Sought is a crystal among 15 crystals that contain silver whose band gap is 0.879 eV (within 0.200 eV). Candidates are calculated one after the other with mBJ, using VASP. Prior to these calculations, the structures were relaxed with PBE.

For each candidate, the mean atomic mass is known beforehand. These values are listed here.

| candidate | structure | mean atomic mass (u) |
|---|---|---|
| TaNbAg2O6 | P4/m | 58.56 |
| CrAgSeS | R3m | 67.72 |
| LiTa2AgO6 | R3 | 57.27 |
| GaInAg2S4 | I-4 | 66.07 |
| InAgS2 | I-42d | 71.70 |
| Cs3KAg2Sb2 | Pm | 112.14 |
| Ag3PO4 | C2/c | 52.32 |
| Cs2GaAgF6 | Fm-3m | 55.74 |
| AgBiSe2 | R-3m | 118.70 |
| CuAgCl2 | P4/mmm | 60.58 |
| CuAgHgI4 | P222 | 125.66 |
| ScAgF4 | R-3m | 38.14 |
| NaAg2SbS4 | I-42m | 61.09 |
| LuAgF4 | R-3m | 59.81 |
| Ag6MoSiO8 | R3 | 56.20 |

The candidates were chosen with the help of a trend seen in earlier results for crystals that contain silver: where the mean atomic mass is higher, the band gap is mostly smaller. First, TaNbAg2O6 is tried, giving 1.537 eV. The value lies above the target, and a candidate with a higher mean atomic mass is taken: InAgS2 (71.70 u), which gives 1.384 eV. The linear estimate from the last two results is a mean atomic mass of about 115.07 u. The remaining candidate nearest to that is Cs3KAg2Sb2, at 112.14 u, and it gave 1.786 eV. Against the rule of thumb, Cs3KAg2Sb2 led further from the target, which shows that more than the mean atomic mass matters. The search is continued nonetheless. Since the value is too high, a higher mean atomic mass is looked for. CuAgHgI4 (125.66 u) is chosen and gives 0.897 eV. This crystal matches the target of 0.879 eV within the tolerance and is taken as the result of the search.